For Pt (fcc), we look for the strain along [110] under uniaxial stress at which the volume per atom equals 15.174 Å³ to within 0.008 Å³. Each run uses MEAM in LAMMPS. The available runs cover 0, +1.5, +3 and +4.5 % and no other settings.

Starting from 0 %, the calculation returns 15.029 Å³. So far the result is too low. It is known that stretching a crystal usually gives it more volume. This points to +3 % as the next setting, which yields 15.128 Å³. From the last two runs, a linear estimate gives +4.4 %. At +4.5 %, the closest available setting, the result is 15.180 Å³. That meets the target of 15.174 Å³ within the tolerance. The search ends after three runs.